## On the pressure needed for a given volume per atom in AlCuO2 (P6_3/mmc)

To find the pressure that brings the volume per atom of AlCuO2 (P6_3/mmc) to 9.78 Å³ within 0.04 Å³, runs with PBE+D3 in Quantum ESPRESSO 7.5 are made at several settings. Runs could be performed at 0, 5, 10 and 15 GPa and at no other settings.

At 10 GPa, the first run yields 9.53 Å³. Here the value was too low, and pressure lowers the volume per atom. The next setting chosen on that basis was 0 GPa, giving 10.05 Å³. The last two runs, joined by a straight line, point to about 5.2 GPa. The closest available setting, 5 GPa, gives 9.78 Å³. The result falls within the tolerance, which concluded the search.